At which biaxial strain in the (0001) plane does Al2O3 (R-3c) reach a volume per atom of 8.58 Å³, within 0.02 Å³? This is determined by calculations with rigid-ion Morse in LAMMPS. No runs are provided outside the set -2, -1, 0, +1 and +2 %.

At 0 %, the first calculation yields 8.34 Å³. The current value is too low. Since stretching a crystal usually gives it more volume, the next setting is +1 %, which gives 8.45 Å³. The last two runs, joined by a straight line, give an estimate of +2.2 %. At +2 %, the nearest setting available, the result is 8.57 Å³. This is within the tolerance, and the search ends.